A Young's modulus to order: choosing from crystals of space group P4/mmm

My aim was a crystal with a Young's modulus of 185 GPa, within 10 GPa, chosen from 11 crystals of space group P4/mmm. I calculated each candidate's Young's modulus in turn with PET-OMat-S in UPET 0.3.1. Before choosing, it helps to look at the mean nearest-neighbour distance of the candidates, which earlier calculations have already supplied. The table below gathers them.

```
candidate   mean nearest-neighbour distance (Å)
TaCo6W                                     2.53
AlSnAsSe                                   2.80
AlCo5Si4                                   2.39
AlCu2Mo                                    2.57
AuPd2Sn                                    2.88
Ru3WSi2                                    2.54
ScAlN2                                     2.17
Na4SrSe2I2                                 2.96
LaGa5Pt                                    2.77
K2RuMoO6                                   2.10
MnFe4Co2Pt                                 2.46
```

In earlier results for crystals of space group P4/mmm, a larger mean nearest-neighbour distance is mostly paired with a lower Young's modulus. I used that pattern to decide which candidate to try. I started with LaGa5Pt, which gives 112 GPa. Since the value is too low, I chose AlCu2Mo, with a mean nearest-neighbour distance of 2.57 Å, which is smaller. The result is 191 GPa. So this is the crystal the search was meant to find.